## Search among crystals that contain selenium for a given effective electron mass

One candidate at a time, optB88-vdW calculations in CP2K are used to find which of 15 crystals that contain selenium reaches an effective electron mass of 0.15 mₑ, to within 0.02 mₑ. The crystal structures had been relaxed beforehand with PBE+D3(BJ). Earlier calculations give the minimum direct gap of all candidates. They are collected in the following table.

```
candidate          minimum direct gap (eV)
Mo4Se7S (P3m1)                       0.968
Bi2SeO5 (Aem2)                       2.841
ScInSe3 (P3m1)                       0.956
GaInSe2 (P6_3mc)                     0.331
In3Se2S (Cm)                         0.355
WMoTe2Se2 (P3m1)                     1.190
W2TeSe3 (P2_1/m)                     1.040
Bi2Sb2Te4SeS (Cm)                    0.344
Sn3SeS5 (P3m1)                       1.127
ScSbTeSe2 (R3m)                      0.632
In4SeS3 (P3m1)                       0.554
Hf2Se3S (P3m1)                       1.291
W2TeSe3 (Pmm2)                       0.886
Mo4SeS7 (P3m1)                       1.216
Sb8Te3Se9 (Pm)                       0.593
```

The selection was guided by earlier results for crystals that contain selenium, according to which those with a larger minimum direct gap mostly have a larger effective electron mass. The search begins with W2TeSe3 (P2_1/m), which gives 0.58 mₑ. This is too high, so a crystal with a smaller minimum direct gap is taken next: GaInSe2, with 0.331 eV. It gives 0.07 mₑ. By the linear estimate, the minimum direct gap should be about 0.442 eV. Nearest among the remaining crystals: In3Se2S, 0.355 eV, giving 0.08 mₑ. To raise the value, In4SeS3 is calculated (minimum direct gap 0.554 eV, larger): 0.11 mₑ. Linear estimate: minimum direct gap about 0.819 eV. The closest remaining candidate is W2TeSe3 (Pmm2), at 0.886 eV. Result: 0.62 mₑ. The target corresponds, by a straight line through the two latest results, to a minimum direct gap of about 0.580 eV. Sb8Te3Se9 is closest at 0.593 eV. It gives 0.15 mₑ. The crystal sought is therefore this one. No further candidates were examined.